GaP (zinc blende), density. Want 4.235 g/cm³, within 0.010 g/cm³. Will scan biaxial strain in the (110) plane. LDA calculations in CP2K 2026.2. We can compute at -2, -1, 0, +1 and +2 % and at no other settings.

First calculation at -2 % gives 4.364 g/cm³. -1 % is next, because stretching a crystal usually lowers its density and the value so far is too high. It gives 4.303 g/cm³. From a straight line through the last two results: about +0.1 %. Nearest setting, 0 %, gives 4.241 g/cm³. This meets the target of 4.235 g/cm³. Done after three runs.